Finding the pressure that gives LaSc2SbO6 (R32) a target lattice parameter c

At which pressure does the lattice parameter c of LaSc2SbO6 (R32) come to 13.55 Å, within 0.03 Å? To answer this, PBEsol calculations are run in VASP 6.6.1 at several settings. Calculations are possible at 0, 4, 8, 12 and 16 GPa. Settings in between these values are not covered.

The search starts at 0 GPa, where the result is 13.72 Å. The current result is too high. Since pressure usually shortens the lattice parameters, the next setting is chosen on the side that corrects this, which is 8 GPa. It gives 13.38 Å.

A straight line through the last two runs reaches the target at about 4.0 GPa. The nearest available setting is 4 GPa, which gives 13.54 Å. The search is complete after three runs, because this value is within the tolerance.